Which thickness of a film with (100) faces gives NaZnSb (P4/nmm) a mean nearest-neighbour distance of 2.763 Å, within 0.004 Å? Runs with r2SCAN in VASP are used to find it. Runs are available only at 4.4, 6.6, 8.8 and 11 Å.

At 8.8 Å, the first run gives 2.820 Å. This is too high. One run does not show which way to go, so a second run is made at 4.4 Å. It gives 2.761 Å. This is within the tolerance of the target, so the search stops.